Density of BaAg2GeSe3S (Cm) and the biaxial strain in the (010) plane required for a given value

Calculations with PBEsol in VASP are carried out at several values of the biaxial strain in the (010) plane until the density of BaAg2GeSe3S (Cm) lies within 0.010 g/cm³ of 5.647 g/cm³. The available runs are limited to the settings -1.5, -0.75, 0, +0.75 and +1.5 %.

The initial run is made at 0 % and gives 5.751 g/cm³.

Given that stretching a crystal usually lowers its density, a value that is too high points towards +1.5 %. The run at that setting gives 5.650 g/cm³. The result meets the target within the tolerance, and the search stops here, after two runs.